Which of 8 films with (100) faces has an electron affinity of 3.26 eV, within 0.05 eV? The electron affinity is calculated with r2SCAN+D3(BJ) in the unnamed code, one candidate at a time. Before these calculations, the structures had been relaxed with PBEsol.

We begin from earlier calculations, which give the following band gap for the candidates.

```
candidate,crystal structure,film,band gap (eV)
Zn5Se2S3(100),C2,17.3 Å,1.801
Mg2SiSnN4(100),I-4,11.8 Å,0.226
AlIn2Sb2As(100),Imm2,8.8 Å,1.089
AlIn4As3P2(100),I-4m2,6.3 Å,0.605
Sr2ZrTiO6(100),I4/m,5.6 Å,4.076
Mg5Zn10Te9Se6(100),–,"11 Å, Se at the surface",2.122
Mg5Zn10Te9S6(100),–,"11 Å, S at the surface",1.892
MgZn2Te3(100),–,"11 Å, Te at the surface",2.346
```

The choice is guided by earlier results for films with (100) faces, in which a larger band gap mostly comes with a smaller electron affinity. We begin with Mg2SiSnN4(100). Its electron affinity comes out as 5.15 eV. The value exceeds the target, which points to a crystal with a larger band gap. Mg5Zn10Te9Se6(100) has 2.122 eV, and its calculation gives 3.58 eV. A straight line through the last two results puts the target at a band gap of about 2.508 eV. Among the remaining candidates, MgZn2Te3(100) comes nearest, with 2.346 eV, and gives 3.27 eV. MgZn2Te3(100) meets the target with 3.27 eV, after three runs.